Here the task is to pick, out of 13 crystals that contain zinc, one whose minimum optical phonon frequency is 163.5 cm⁻¹, within 5.0 cm⁻¹. Each candidate is run separately with PBEsol in VASP 6.6.1. Based on earlier calculations, the candidates have the following bulk modulus:

```
candidate           bulk modulus (GPa)
Y3Zn2Au (P4/mmm)                  73.9
ZnCdHgTe3 (Imm2)                  44.3
MgZn3Se4 (Cm)                     59.5
VZn3 (Cu3Au type)                134.7
Zn2TeSe (R3m)                     56.5
MgZnMo2O8 (P2)                   144.8
BaZn2P2 (I4/mmm)                  62.3
ZnCd3S4 (P-43m)                   65.9
ZnSiN2 (R3m)                     185.4
ZnO (wurtzite)                   145.5
ZrZn3 (Cu3Au type)               109.5
MgZnSe2 (P6_3mc)                  55.2
ZnCd3Te2Se2 (P3m1)                48.3
```

Going by earlier results for crystals that contain zinc, those with a higher bulk modulus mostly have a higher minimum optical phonon frequency. This guides which one to try.

Starting with ZnO, the result is 94.8 cm⁻¹.

Too low. Moving to a higher bulk modulus, the next candidate is ZnSiN2 at 185.4 GPa, giving 163.1 cm⁻¹.

This crystal matches 163.5 cm⁻¹ within tolerance, which ends the search.